Finding the biaxial strain in the (0001) plane that gives MgZnTe2 (P3m1) a chosen density

The question here is which biaxial strain in the (0001) plane sets the density of MgZnTe2 (P3m1) to 4.534 g/cm³, within 0.009 g/cm³, and we answer it with PET-OMat-S calculations in UPET. Calculations are possible at -1, 0, +1 and +2 % and at no intermediate or further settings.

At 0 %, the first run yields 4.464 g/cm³. The value so far is too low. Since stretching a crystal usually lowers its density, the next run moves to -1 %, which gives 4.529 g/cm³. This is close enough to the target of 4.534 g/cm³, which ends the search after two runs.